Let us find the pressure at which HfPbO3 (cubic perovskite) reaches a volume per atom of 13.85 Å³, to within 0.02 Å³. We try settings one at a time, calculating each with VASP at the PBE level. Keep in mind that results can be obtained for 0, 2, 4 and 6 GPa only, so those are the settings we can check.

Run one is at 0 GPa and yields 14.32 Å³. The current value is too high, and pressure lowers the volume per atom. Both together point to 2 GPa as the next setting. Running it gives 14.15 Å³. Using a linear estimate through the last two points gives about 5.5 GPa. The nearest setting is 6 GPa, and there the value is 13.85 Å³. This is within the tolerance, so the search ends here.